### Search among crystals of the Cu3Au type for a given Young's modulus

Aim: find which of 15 crystals of the Cu3Au type has a Young's modulus of 238.96 GPa, within 7.00 GPa. The Young's modulus is calculated with PET-OMat-S in UPET 0.3.1, one candidate at a time. The candidates and their mean nearest-neighbour distance, as known from earlier calculations, are as follows.

| candidate | mean nearest-neighbour distance (Å) |
|---|---|
| Cu3Pt | 2.6283 |
| TiNi3 | 2.5457 |
| Ac3La | 3.9310 |
| AlPt3 | 2.7704 |
| FePt3 | 2.7624 |
| Mg3Ni | 2.9194 |
| GdTl3 | 3.4054 |
| AuPd3 | 2.8239 |
| MnPt3 | 2.7738 |
| ScSi3 | 2.8006 |
| Ti3Au | 2.8784 |
| Ru3W | 2.7286 |
| LaBi3 | 3.5506 |
| LaPd3 | 2.9911 |
| Mg3Pd | 2.9755 |

The choice uses a trend seen before in crystals of the Cu3Au type. Crystals of this kind with a larger mean nearest-neighbour distance mostly have a lower Young's modulus.

Start with FePt3. The run gives 213.59 GPa. Below the target. Next candidate: Cu3Pt, with a smaller mean nearest-neighbour distance of 2.6283 Å. Result: 167.59 GPa. Cu3Pt moved the value away from the target, against the rule of thumb. The mean nearest-neighbour distance alone does not decide the result. The search continues. With the result below the target, TiNi3 is chosen for its smaller mean nearest-neighbour distance of 2.5457 Å. It gives 239.24 GPa. This crystal meets the target. The search is complete.